## Crystals that contain tin: selecting by effective electron mass

The task is to find, among 11 crystals that contain tin, one with an effective electron mass of 0.30 mₑ, within 0.01 mₑ. Candidates are calculated one by one with r2SCAN in the unnamed code. Structures: relaxed first with PBEsol, a separate method. Earlier calculations give the band gap of each candidate:

```
candidate,band gap (eV)
SiGe4SnN8 (R3m),2.034
Sn3CO8 (C2),1.695
HfSn2N4 (Pm),1.095
SnSiO4 (P2),2.838
Si3Ge5Sn2 (C2),0.711
Li4Cd2GeSnS8 (Pm),2.634
Ge2SnTe2Se (P1),0.397
GeSn2N4 (Pm),0.891
Ba2CaSn3O9 (Cmmm),1.929
SiSn3O8 (C2),1.939
Sn3N4 (I-43d),0.629
```

Among crystals that contain tin, earlier results link the two properties. When the band gap is larger, the effective electron mass is mostly larger. The choice follows this.

First candidate: Ge2SnTe2Se, giving 0.21 mₑ. Since the result is too low, the next candidate has a larger band gap. This is HfSn2N4, with 1.095 eV. Its result: 0.24 mₑ. Draw a straight line through the last two results. The target falls at a band gap of roughly 2.491 eV. Next: Li4Cd2GeSnS8, with 2.634 eV. It gives 0.30 mₑ. This crystal matches the target 0.30 mₑ. The search stops after three runs.